Which of these 14 crystals of space group F-43m comes to a transverse speed of sound of 1.73 km/s, within 0.09 km/s? Each is calculated in turn with SevenNet-0 using SevenNet 0.13.0.

Below, the mean atomic mass is listed for each candidate. These values are already known.

| candidate | mean atomic mass (u) |
|---|---|
| MgAl4CdO8 | 26.62 |
| InCu4Ag | 79.48 |
| CsKGaAgF6 | 46.36 |
| TaNbMo4 | 109.61 |
| NbMnAlCo | 58.44 |
| NaMg4Sc | 27.53 |
| V4FeS8 | 39.70 |
| MgZnGa4O8 | 35.47 |
| TaNbW2 | 160.38 |
| BaSrTiNbO6 | 46.17 |
| LiYRhSb | 80.13 |
| LaScAl4 | 48.63 |
| KNaNbSbO6 | 37.27 |
| BaNaHfNbO6 | 52.77 |

Previous work on crystals of space group F-43m shows that their mean atomic masses and transverse speeds of sound mostly move in opposite directions, which guides the selection.

First comes MgAl4CdO8, whose transverse speed of sound is 3.97 km/s.

This is too high, so a crystal with a higher mean atomic mass is next: LiYRhSb, with 80.13 u. It gives 1.75 km/s.

This result lies within the tolerance, which identifies the crystal being searched for.